**Solution: choosing the share of Ge replaced by Sn that gives SiGe3O8 (P2/m) its wanted transverse speed of sound**

For SiGe3O8 (P2/m), find the share of Ge replaced by Sn at which the transverse speed of sound comes to 4.215 km/s within 0.050 km/s. Each run is a calculation with PBE in the unnamed code. Results can be obtained for 0, 33.3, 66.7 and 100 %, and for no other settings.

The first run, at 100 %, gives 3.909 km/s. Result of the first run: too low, at an extreme setting. That leaves the settings on one side only. Next: 33.3 %, which gives 4.566 km/s.

From the last two runs, a linear estimate gives about 69 %. Of the settings available, 66.7 % is nearest: 4.244 km/s. Since this lies within the tolerance of the target value, no further runs are needed.